**Setting the strain along [110] under uniaxial stress to reach a wanted volume per atom for CaSn3 (Cu3Au type)**

The task: find the strain along [110] under uniaxial stress at which CaSn3 (Cu3Au type) has a volume per atom of 27.61 Å³, give or take 0.03 Å³. Each trial is a PBE calculation run in CP2K. Keep in mind that results can be obtained for -2, -1, 0, +1 and +2 % only, so those are the settings we can check.

At +1 %, the first calculation gives 27.87 Å³.

So far the result is too high. Here it helps that stretching a crystal usually gives it more volume. Following that, we move to -1 %, which gives 27.61 Å³.

We are within the tolerance now, and the search stops.